Minimum direct gap of SiO2 (rutile) as a function of strain along [001] under uniaxial stress

This entry determines the strain along [001] under uniaxial stress at which the minimum direct gap of SiO2 (rutile) reaches 7.313 eV, within 0.050 eV, using G0W0@PBE calculations in ABINIT 10.8.3. Structural relaxation preceded these calculations and was done with PBE. The data cover the settings -3, -1.5, 0, +1.5 and +3 % and no others.

The search begins at 0 %, with a result of 7.514 eV. Since one run cannot show the direction, a second is made at -3 % after this high value. It returns 7.969 eV. The last two runs, joined by a straight line, point to roughly +1.3 %. +1.5 % is the closest setting available and yields 7.278 eV. Here the result is close enough to 7.313 eV to fall within the tolerance, which ends the search.

The runs described above are listed below in the order in which they were made.

```
strain (%)  minimum direct gap (eV)
0                             7.514
-3                            7.969
1.5                           7.278
```